Among 10 tellurium-doped crystals that contain phosphorus, we seek a crystal whose substitution energy equals 0.61 eV to within 0.06 eV. Candidates are calculated one after the other with MACE-MPA-0, using MACE 0.3.16. Earlier calculations provide the distance to the site's neighbours for all candidates. These values are collected below.

```
candidate  crystal structure                             defect  mean distance to neighbours (Å)
Ga4SbAsP2                R3m         Te-doped, cell of 32 atoms                             2.69
CdSiP2                 I-42d         Te-doped, cell of 32 atoms                             2.73
AlGa2P3                 Imm2         Te-doped, cell of 30 atoms                             2.68
Sn4As3P                Pm-3m         Te-doped, cell of 32 atoms                             3.05
InP                rock salt         Te-doped, cell of 54 atoms                             2.97
SiP                        –  Te-doped, sheet, cell of 36 atoms                             2.63
HfCu2P2                P-3m1         Te-doped, cell of 30 atoms                             2.79
Ga4SbAs2P                R3m         Te-doped, cell of 32 atoms                             2.71
MoP                  WC type         Te-doped, cell of 36 atoms                             2.56
Sc8P3I3                 C2/m         Te-doped, cell of 28 atoms                             2.87
```

The selection relies on a trend found earlier for tellurium-doped crystals that contain phosphorus: a larger distance to the site's neighbours mostly accompanies a lower substitution energy.

For Te-doped Sn4As3P, the first candidate, the calculation gives -0.55 eV. Since the value is too low, the search moves to a smaller distance to the site's neighbours and takes Te-doped Sc8P3I3 (2.87 Å), which yields -0.81 eV. The result for Te-doped Sc8P3I3 moved away from the target, contrary to the rule of thumb, so the distance to the site's neighbours alone does not determine the outcome. The search continues. Since the value is too low, the search moves to a smaller distance to the site's neighbours and takes Te-doped SiP (2.63 Å), which yields 0.58 eV. With this result the search among the crystals is complete, after three runs.